The biaxial strain in the (001) plane required for SiGeO4 (P2_1) to have an in-plane stress of 0.55 GPa, within a tolerance of 0.07 GPa, is found through a series of PBEsol calculations in VASP. Calculations are available only at the settings -1.6, -0.8, +0.8 and +1.6 %.

A first calculation at -1.6 % yields -0.77 GPa. Physical reasoning fixes the next step. The present value is too low, and more stretching needs more tensile stress, so the search continues with +0.8 %, giving 0.36 GPa. The value moved toward the target without reaching it, and the search continues further at +1.6 %, which gives 0.70 GPa. The search ends without a setting that satisfies the tolerance. The results for +0.8 % and +1.6 %, adjacent among the available settings, bracket the target of 0.55 GPa without falling within the tolerance of it. The closest result is 0.70 GPa, obtained with +1.6 %. A straight line between the two results meets the target near +1.25 %.